At which biaxial strain in the (11-20) plane does BaSrO2 (R-3m) reach a band gap of 2.316 eV, within 0.010 eV? We settle this with PBEsol calculations done in GPAW. The calculations can be done at -3.6, -2.4, -1.2 and 0 % and at no other settings.

A first run at 0 % yields 2.472 eV.

The first run already used the setting at the end of the range, and its value came out too high. Only settings on one side remain, so the next run used -2.4 %, which gave 2.311 eV.

That meets the target of 2.316 eV within the tolerance, which ends the search after two runs.

For exactly 2.316 eV, interpolation between the runs gives a setting of about -2.33 %.